The question is at which pressure the lattice parameter c of AlCdS2Cl (P2/m) reaches 7.661 Å, within 0.010 Å. I answered it with calculations using SevenNet-l3i5 in SevenNet. Settings other than 0, 1.5, 3 and 4.5 GPa could not be run, so only those values are covered.

The first run, at 0 GPa, gives 7.852 Å. The value so far is too high. Since pressure usually shortens the lattice parameters, the next setting to try is 1.5 GPa, which gave 7.746 Å. Based on a straight line through the previous two runs, about 2.7 GPa should do it. Running at 3 GPa, the nearest option, gives 7.661 Å. With that, the target is met within tolerance and no further runs are needed.